For PbZrO3 (P4mm), which biaxial strain in the (100) plane gives a minimum direct gap of 2.684 eV within 0.004 eV? Calculations with PBE in CP2K 2026.2 decide. Given: calculations can be carried out at 0, +1.2, +2.4 and +3.6 % and at no intermediate or further setting.

Run 1 (+1.2 %): 2.644 eV. Below the target, with no direction known from a single run. Run 2, at +2.4 %: 2.670 eV. Estimate (straight line, last two runs): +3.0 %. Available setting closest to it: +3.6 %, with 2.684 eV. The result lies within the tolerance around the target 2.684 eV. The search stops after three runs.